## Finding the biaxial strain in the (0001) plane that gives Sb (R-3m) a chosen mean nearest-neighbour distance

At which biaxial strain in the (0001) plane does the mean nearest-neighbour distance of Sb (R-3m) reach 2.986 Å, to within 0.002 Å? We answer this with PBE calculations in VASP 6.6.1. We can run the calculations at 0, +1.2, +2.4 and +3.6 %, and at no other settings.

The first run, at 0 %, gives 2.954 Å. Because stretching a crystal usually moves its atoms apart, a value that is too low calls for +1.2 % next. This run gives 2.969 Å. A linear estimate from the last two runs puts the target near +2.6 %. We run at +2.4 %, the closest setting available, and get 2.985 Å. The run at +2.4 % gives 2.985 Å, which meets the target of 2.986 Å. This took three runs.